**Which strain along [110] under uniaxial stress gives MgS (rock salt) the bulk modulus we want?**

For MgS (rock salt), which strain along [110] under uniaxial stress gives a bulk modulus of 81 GPa, within 1 GPa? I find out by running PBEsol calculations in Quantum ESPRESSO. Runs are available at -3, -1.5, 0, +1.5 and +3 % and at no other setting.

I start at 0 % and get 78 GPa.

The result falls short of the target, and a single run gives no direction. I therefore try -1.5 %, which yields 81 GPa.

The result lies within the tolerance, so I am done after two runs.